Using PBEsol in VASP 6.6.1, we searched for the share of Al replaced by Ga at which AlF3 (ReO3 type) has a density of 3.9 g/cm³, within 0.1 g/cm³. Only 0, 33.3, 66.7 and 100 % are available as settings for the runs.

Starting at 0 %, we obtain 3.0 g/cm³. The first run, at one end of the range of settings, gave a value below the target. All remaining settings lay on one side of it. We therefore ran 33.3 % next, which gave 3.3 g/cm³. From a straight line through the last two results, the target lies at about 100 %. At 100 %, the closest setting, the value is 3.9 g/cm³. The target was 3.9 g/cm³, and this result is within the tolerance. The search ended after three runs.

The table below lists all runs in the order in which they were made.

```
share replaced (%)	density (g/cm³)
0	3.0
33.3	3.3
100	3.9
```